We look for the biaxial strain in the (100) plane that gives SrCaTiSnO6 (I-4) a minimum direct gap of 2.819 eV, within 0.005 eV, using LDA calculations in SIESTA. Before these calculations, the crystal structures were relaxed with PBE. The available runs cover -1.5, -1, -0.5 and 0 % and nothing in between.

The first run, at 0 %, gives 2.746 eV.

The search began at one boundary of the settings, where the value proved too low. Moving to the only side left, it tries -1 % and finds 2.817 eV. This result falls inside the tolerance, and the search stops here.